## Band gap of AlGa5N6 (Cm) as a function of biaxial strain in the (010) plane

The task is to find the biaxial strain in the (010) plane at which the band gap of AlGa5N6 (Cm) reaches 1.915 eV, within 0.020 eV. PBEsol calculations in VASP provide the answer. The setup permits calculations at 0, +0.8, +1.6 and +2.4 % and at no other settings.

Starting at 0 %, the result is 2.053 eV. The search opens at the extreme end of the range, and the result there is too high. That leaves settings on one side only. We run +0.8 % next and obtain 1.920 eV. This lies within the tolerance around the target of 1.915 eV, so the search stops after two runs.